The question addressed is which pressure brings the mean nearest-neighbour distance of ZnNiSn2 (P-3m1) to 2.523 Å, within 0.003 Å. Answers are obtained from r2SCAN calculations carried out in VASP. Calculations are available only at the following settings: 0, 2.5, 5 and 7.5 GPa.

The initial setting is 0 GPa. This gives 2.570 Å.
The result up to this point is too high. Given that pressure usually brings the atoms closer together, the setting 2.5 GPa is examined next. It gives 2.549 Å.
A straight line through the last two results reaches the target at about 5.6 GPa. The nearest available setting, 5 GPa, gives 2.531 Å.
The previous step went the right way without going far enough. A run at 7.5 GPa, beyond it, yields 2.514 Å.
The adjacent settings 5 GPa and 7.5 GPa enclose the target of 2.523 Å between their results, and no further setting lies between them. Neither result is within the tolerance. The closest result is that of 5 GPa, 2.531 Å, and a straight line between the two reaches the target near 6.2 GPa.

The following table summarises all runs in the sequence in which they were performed.

\begin{tabular}{lr}
\hline
pressure (GPa) & mean nearest-neighbour distance (Å) \\
\hline
0 & 2.570 \\
2.5 & 2.549 \\
5 & 2.531 \\
7.5 & 2.514 \\
\hline
\end{tabular}